**Share of As replaced by Sn as a handle on the lattice parameter a of ThSc3As4 (Pm-3m)**

Here's the question: at which share of As replaced by Sn does the lattice parameter a of ThSc3As4 (Pm-3m) reach 5.7279 Å, to within 0.0050 Å? We answer it with r2SCAN calculations in the unnamed code. The runs available to us cover 0, 6.25, 12.5 and 25 %, and nothing in between.

At 6.25 %, the first calculation comes out at 5.7028 Å. The result is too low. To find out which way to go, we need a second point, taken at 0 %, and it comes out at 5.6795 Å. From a linear estimate based on the last two runs, the target should be near 13.0 %, so the next run is at 12.5 %, the nearest available, giving 5.7250 Å. Here the result is inside the tolerance, and the search is done after three runs.

Putting it all together, this table has each run in sequence, first to last.

\begin{tabular}{lr}
\hline
share replaced (\%) & a (Å) \\
\hline
6.25 & 5.7028 \\
0 & 5.6795 \\
12.5 & 5.7250 \\
\hline
\end{tabular}